Which crystal fits? A target maximum zone-centre phonon frequency without LO shift among crystals that contain zinc

There are 10 crystals that contain zinc to choose from. We look for one with a maximum zone-centre phonon frequency without LO shift of 588.01 cm⁻¹, within 20.00 cm⁻¹. The maximum zone-centre phonon frequency without LO shift is calculated with PET-MAD-S 1.6 in UPET, one candidate at a time.

For each candidate, the mean nearest-neighbour distance is already known from previous calculations. The table collects them.

| candidate | structure | mean nearest-neighbour distance (Å) |
|---|---|---|
| La4ZnHgSe8 | I-4 | 2.7214 |
| ZnCu2PbSe2S2 | Fmm2 | 2.3744 |
| VZn2Al | P4/mmm | 2.6520 |
| ZnCd3Te4 | Pm | 2.7439 |
| ZnPbSe2 | P6_3mc | 2.5888 |
| ZnCdTe2 | P3m1 | 2.6972 |
| Zn2BeSeS2 | Imm2 | 2.2056 |
| ZnCd3SeS3 | Pm | 2.4531 |
| Zn3Cd3Se2C2 | Cmm2 | 2.2529 |
| ZnAu2SiS4 | I-42m | 2.2675 |

For crystals that contain zinc, earlier results link two properties. A larger mean nearest-neighbour distance mostly comes with a lower maximum zone-centre phonon frequency without LO shift. We pick candidates with this in mind.

1. The first calculation is for ZnCu2PbSe2S2. It gives 285.73 cm⁻¹.
2. The last result is too low. We therefore try Zn3Cd3Se2C2, whose mean nearest-neighbour distance of 2.2529 Å is smaller. This gives 673.09 cm⁻¹.
3. Draw a straight line through the last two points. It meets the target at a mean nearest-neighbour distance of about 2.2796 Å. We take ZnAu2SiS4, with 2.2675 Å, which gives 482.61 cm⁻¹.

Look at the range of mean nearest-neighbour distance that the search points to. It runs from 2.2529 Å to 2.2675 Å. This range follows from the results so far and from the rule that guided the search. None of the remaining candidates lies in it. Of all crystals tried in the three runs, Zn3Cd3Se2C2 came nearest, at 673.09 cm⁻¹. So the search ends without finding the wanted crystal.